# Screening crystals of space group C2/m by shear modulus

Using MACE-MPA-0 in MACE, I calculated the shear modulus for one candidate at a time, to find which of 13 crystals of space group C2/m reaches 112.80 GPa within 5.00 GPa.

Earlier calculations provide the volume per atom for all of the candidates, which I list here.

| candidate | volume per atom (Å³) |
|---|---|
| Zn6Se5S | 18.793 |
| NaAg4Br5 | 25.570 |
| Ge3PbO8 | 10.868 |
| TiW4 | 16.051 |
| CoCu5 | 11.828 |
| MgS2 | 20.634 |
| VMnAlB2 | 9.607 |
| TiRuSb2O6 | 13.059 |
| Hf5C2N3 | 11.904 |
| Hf5TiN6 | 11.374 |
| BaAu2PbO4 | 20.105 |
| FeCo2Ni2 | 11.130 |
| TiNbVN3 | 9.695 |

For crystals of space group C2/m, earlier results indicate that the shear modulus is mostly lower where the volume per atom is larger. The choice of candidates followed this.

The search began with Hf5C2N3, which gave 183.47 GPa. This value is too high. A larger volume per atom was called for, so I chose BaAu2PbO4, at 20.105 Å³, which gave 13.62 GPa. On a straight line through the two latest results, the target corresponds to a volume per atom of about 15.316 Å³. Among the remaining crystals, TiW4 is closest at 16.051 Å³. It gave 117.09 GPa. This is the crystal I was looking for, so the search ends here.